Calculations with PET-OMat-S in UPET are used to find the strain along [11-20] under uniaxial stress at which the basal-plane lattice thermal conductivity at 300 K of AlBP2 (R3m) comes to 51 W/(m K), within 1 W/(m K). Only the settings -1, 0, +1 and +2 % are available for the runs.

A first run was made at -1 %, giving 59 W/(m K).
Since the first run, at an extreme setting, gave a value that was too high, the settings on one side only are left. The next run is made with 0 %, giving 56 W/(m K).
According to a straight line through the last two points, the target lies at about +1.7 %. A run at the nearest setting, +2 %, yielded 47 W/(m K).
Drawing a straight line through the last two results gives about +1.1 % for the target. At +1 %, the nearest setting available, 51 W/(m K) was found.
As the target is reached within the tolerance, the search is stopped. Four runs were made in all.